Our goal is to find, among 13 films with (010) faces, a crystal with an ionisation energy of 8.22 eV, to within 0.10 eV. The ionisation energy is calculated with r2SCAN in VASP 6.6.1, one candidate at a time.

Earlier calculations give us the band gap of every candidate, as listed here:

```
candidate        crystal structure    film  band gap (eV)
LaTaO4(010)                   P2/c  17.0 Å            4.4
ZrTiO4(010)                 P2_1/m   7.7 Å            4.2
AlIn4Sb5(010)                   Cm   6.9 Å            0.4
Cu2SiSeS2(010)                Imm2   5.5 Å            0.8
K4HfCS6(010)                  Imm2  11.3 Å            2.1
LaAsTe(010)                   Pnma   8.3 Å            0.9
PbTe(010)                NiAs type   7.7 Å            1.0
Al2Se3(010)                     Cc  10.0 Å            2.3
Al2Ga2AsP3(010)                 Cm   3.9 Å            2.3
MgV2O6(010)                   C2/m   6.9 Å            3.1
Al3Sb2As(010)                 Imm2  19.1 Å            0.9
CaF2(010)                   Pmc2_1  16.7 Å            6.5
TaNbAsP(010)                    Pc   9.6 Å            0.0
```

To choose the next candidate, we lean on earlier results for films with (010) faces, which show that those with a larger band gap mostly have a higher ionisation energy.

Starting with ZrTiO4(010), the ionisation energy is 7.70 eV. This is below the target. The next crystal is LaTaO4(010), whose band gap of 4.4 eV is larger. It gives 7.04 eV. LaTaO4(010) doesn't follow the rule of thumb, since its result lies further from the target. So there is more to it than the band gap. With the value below the target, CaF2(010) is tried next for its larger band gap of 6.5 eV. The result is 8.28 eV. That settles it: this is the crystal we were looking for, found after three runs.